Finding the pressure that gives Hf2Pb2N3F3 (Pmmm) a chosen lattice parameter b

What pressure gives Hf2Pb2N3F3 (Pmmm) a lattice parameter b of 4.127 Å, within 0.005 Å? PET-OMat-S calculations in UPET provide the answer. Calculations are available only at 0, 4, 8, 12 and 16 GPa.

Starting at 0 GPa, the value is 4.234 Å. The value so far is too high. Since pressure usually shortens the lattice parameters, the next setting is 4 GPa, which gives 4.199 Å. A straight line through the last two runs reaches the target at about 12.2 GPa. The nearest available setting, 12 GPa, gives 4.138 Å. The step was in the right direction but too short. Going on to 16 GPa gives 4.112 Å. The neighbouring settings 12 GPa and 16 GPa bracket the target of 4.127 Å, but neither result lies within the tolerance. The closest is 12 GPa, with 4.138 Å. A straight line between the two results reaches the target at about 13.7 GPa.